# Screening crystals of three elements for a target maximum zone-centre phonon frequency without LO shift

The question is which of 11 crystals of three elements reaches a maximum zone-centre phonon frequency without LO shift of 303.41 cm⁻¹ within 30.00 cm⁻¹. Calculations with PET-OMat-S+D3(BJ) in UPET address one candidate at a time. The table below lists the mean nearest-neighbour distance of every candidate, taken from earlier calculations.

```
candidate     structure  mean nearest-neighbour distance (Å)
Y2SeS2            P-3m1                               2.6042
ZrNiSn     half-Heusler                               2.6274
Hg5TeSe4          I-4m2                               2.6977
LaInSe3            Pnma                               2.7642
TiSnS4             P3m1                               2.4973
MgB2Br8           P-3m1                               2.0782
InB6N7             Fmm2                               1.4813
Ga5InSb6           P3m1                               2.6740
Bi3Te2Se          P-3m1                               3.0307
SnSiO4             Cmmm                               1.8433
Bi2Sb4Te9          C2/m                               3.0369
```

Earlier results for crystals of three elements show that those with a larger mean nearest-neighbour distance mostly have a lower maximum zone-centre phonon frequency without LO shift. This guides the choice of candidates.

The search begins with MgB2Br8, which gives 629.89 cm⁻¹.

Too high. Next is TiSnS4, with the larger mean nearest-neighbour distance of 2.4973 Å, giving 374.88 cm⁻¹.

A straight line through the last two results puts the target at a mean nearest-neighbour distance of about 2.6148 Å. Nearest among those left: Y2SeS2 (2.6042 Å), giving 304.57 cm⁻¹.

With a target of 303.41 cm⁻¹, this crystal meets the criterion, and no further crystals are needed.